### Reaching a wanted minimum direct gap in ZnCd3Se4 (Cm): a scan of the biaxial strain in the (010) plane

The aim is to find the biaxial strain in the (010) plane at which the minimum direct gap of ZnCd3Se4 (Cm) reaches 0.639 eV, within 0.002 eV. Calculations with PBEsol in GPAW are used to answer this. At settings other than -2, -1, 0, +1 and +2 %, no runs could be done.

A first run at +1 % results in 0.501 eV.

This is too low, and one run does not show which way to go, so a second run is made at 0 %. It gives 0.587 eV.

The last two runs give a linear estimate of about -0.6 %. The nearest setting to this is -1 %, where the result is 0.634 eV.

The direction was right, but the step was too small. A run further on, at -2 %, gives 0.639 eV.

This meets the target within the tolerance, which ended the search.